The question here is at which pressure the Fermi velocity of Pd (fcc) reaches 3.051 ×10⁵ m/s, within 0.007 ×10⁵ m/s. We answer it with PBEsol calculations in the unnamed code. Runs can only be done at the following settings: 0, 2, 4, 6 and 8 GPa.

We start at 0 GPa and get 2.968 ×10⁵ m/s. With the first run at one end of the range and its value too low, the remaining choices all lie on one side. Running 4 GPa gives 3.037 ×10⁵ m/s. The last step went the right way but not far enough, so we go further, to 6 GPa. It gives 3.070 ×10⁵ m/s. The search ends without a match. The target of 3.051 ×10⁵ m/s lies between the results for 4 GPa and 6 GPa, which are neighbouring settings, but neither result is within the tolerance. The closest is 4 GPa with 3.037 ×10⁵ m/s. A straight line between the two results would reach the target at about 4.8 GPa.

Here are all the runs described above, in the order we did them:

```
pressure (GPa)  mean Fermi velocity (×10⁵ m/s)
0                                        2.968
4                                        3.037
6                                        3.070
```